**Finding the pressure that sets the band gap of Ba4NbInO8 (C2/m)**

For Ba4NbInO8 (C2/m), we search for the pressure that gives a band gap of 4.260 eV within 0.020 eV. The runs use GLLB-SC in GPAW 26.7.0. All geometries had been optimized with r2SCAN before this work. Calculations are available only at 0, 3, 6 and 12 GPa.

At 0 GPa, the result is 4.350 eV. The search began at an end of the available settings. That result exceeds the target. The next candidate is 6 GPa, on the only side left. It yields 4.164 eV. Drawing a straight line through the last two results points to about 2.9 GPa. At the nearest setting, 3 GPa, the result is 4.252 eV. The tolerance is met, and the search ends here.